### Dependence of the volume per atom of SiSe2 (Ibam) on biaxial strain in the (100) plane

The search described here concerns the biaxial strain in the (100) plane at which the volume per atom of SiSe2 (Ibam) attains 27.76 Å³, allowing a deviation of 0.09 Å³. It relies on calculations with PET-OMat-S+D3(BJ), run in UPET 0.3.1. Results can be obtained at -1.5, 0, +1.5 and +3 %, and at no other settings.

The first run, at 0 %, gives 27.07 Å³. The result so far is too low. The relation that stretching a crystal usually gives it more volume determines the side on which the search continues, and the calculation at +3 % yields 28.22 Å³.

The last two runs, joined by a straight line, indicate the target at roughly +1.8 %. The closest setting that can be used is +1.5 %, where the result is 27.72 Å³. The target is thereby reached within the tolerance, and the search closes after three runs.